This search asks which strain along [0001] under uniaxial stress gives AlCu (R-3m) a density of 5.827 g/cm³, to within 0.006 g/cm³. Each step is an EAM calculation in LAMMPS 22 Jul 2025. We can compute the crystal only at -1.2, 0, +1.2 and +2.4 %.

A first calculation at 0 % yields 5.789 g/cm³. The current value is too low. It is known that stretching a crystal usually lowers its density, so the search shifts to -1.2 % and finds 5.830 g/cm³. The value falls inside the tolerance around the target, which ends the search after two runs. If we interpolate between the runs, the setting for exactly 5.827 g/cm³ is about -1.11 %.